The question addressed here is what strain along [100] under uniaxial stress gives Ga4InP5 (Imm2) a minimum direct gap of 1.064 eV, allowing a deviation of 0.010 eV. It is answered by calculations with PBE in VASP 6.6.1. Only the following settings can be computed: 0, +1.5, +3 and +4.5 %.

A first calculation at 0 % gives a value of 1.187 eV. The value from the first run, taken at an end of the range, was too high. Since the search cannot go further in that direction, it proceeds to +3 %, where the value is 1.065 eV. The tolerance is satisfied with this run, which concludes the search after two runs.